Selecting among crystals of three elements by their volume per atom

The question addressed here is which of 9 crystals of three elements reaches a volume per atom of 28.6 Å³, allowing a deviation of 0.6 Å³. Candidates were calculated singly with PBEsol in SIESTA 5.4.2.

The following table gives the previously known mean atomic mass for every candidate.

| candidate | mean atomic mass (u) |
|---|---|
| GaMo2C (P6_3/mmc) | 68.41 |
| Cd5Te4Se (I-4) | 115.14 |
| AlGaO3 (C2/m) | 28.94 |
| TiCdBi2 (R3m) | 144.56 |
| Cu2AgSn (P3m1) | 88.42 |
| Zn3CdO4 (Cm) | 46.57 |
| In2SbCl (R-3m) | 96.71 |
| Mg2InN (R-3m) | 44.36 |
| InCuO2 (R-3m) | 52.59 |

In earlier results for crystals of three elements, crystals with a higher mean atomic mass have mostly shown a larger volume per atom. This observation is used to choose among the candidates. The value obtained for Zn3CdO4, the starting candidate, is 12.8 Å³. To raise the result, a candidate with a higher mean atomic mass is needed. In2SbCl, at 96.71 u, gives 28.5 Å³. The result for In2SbCl, 28.5 Å³, lies within the tolerance, which ends the search after two runs.